We look for the strain along [100] under uniaxial stress that brings the minimum direct gap of LaYAl2O6 (I-42m) to 3.645 eV (tolerance 0.003 eV), calculating with PBEsol in Quantum ESPRESSO. Settings available for runs: -1.6, -0.8, 0, +0.8 and +1.6 %. Intermediate values are not covered.

We start at 0 % and obtain 3.619 eV. That is too low, and one run does not show which way to go, so a second run is made at +0.8 %. It gives 3.635 eV. A straight line through the two latest runs hits the target near +1.30 %, so the next run is at +1.6 %. It gives 3.652 eV. Neither +0.8 % nor +1.6 % gives a result within the tolerance, although the target 3.645 eV lies between them and no setting lies in between. Of the two, +1.6 % is closer, with 3.652 eV. A linear estimate places the target at about +1.27 %.